For AlInSbAs (R3m), the biaxial strain in the (0001) plane is varied until the maximum zone-centre phonon frequency without LO shift is within 0.5 cm⁻¹ of 334.7 cm⁻¹. The runs use PBE in VASP. Results can be obtained for -3.6, -2.4, -1.2 and 0 %, and for no setting in between or beyond.

The first run, at 0 %, gives 332.3 cm⁻¹. Starting from an extreme setting gave a value that is too low. That leaves settings on one side only, and the next run, with -1.2 %, gives 334.6 cm⁻¹. This meets the target within the tolerance. The search ends after two runs.